**Screening crystals that contain barium by their band gap**

The task is to pick, from 10 crystals that contain barium, one with a band gap of 4.03 eV, allowing 0.20 eV either way. The band gap of each candidate is calculated with HSE06 in VASP, one at a time. The structures themselves come from an earlier relaxation with r2SCAN, not from the method used for the properties.

To guide the search, we can use the mean atomic mass of each candidate, which is already known and given in the table.

```
candidate                  mean atomic mass (u)
BaAg2O2 (I4_1/amd)                         77.0
BaSrZrSnO6 (I-4)                           53.1
BaPbO3 (cubic perovskite)                  78.5
BaSnS3 (P4mm)                              70.4
BaHfP2O8 (P-3m1)                           42.1
BaMg2 (P6_3/mmc)                           62.0
BaSe3 (C2/m)                               93.6
Ba2TaInO6 (Fm-3m)                          66.6
BaNbO3 (P6_3/mmc)                          55.6
BaSi2 (P4_332)                             64.5
```

For crystals that contain barium, earlier results show that the mean atomic mass and the band gap mostly move in opposite directions, so that a higher mean atomic mass goes with a smaller band gap. We used this trend to pick the next candidate.

The calculation for BaSrZrSnO6, the first candidate, gives 5.79 eV. We need to bring the value down, so the next crystal should have a higher mean atomic mass. We pick BaMg2 (62.0 u) and get 0.00 eV. A linear estimate from the last two results points to a mean atomic mass of roughly 55.8 u. Among the crystals not yet calculated, BaNbO3 is nearest at 55.6 u, and we obtain 0.00 eV. After three runs, the search ends without a match. The results so far and the rule that guided the search indicate that the crystal we want should have a mean atomic mass between 53.1 u and 55.6 u. None of the candidates left untried falls in that range, however. The closest result came from BaSrZrSnO6, at 5.79 eV.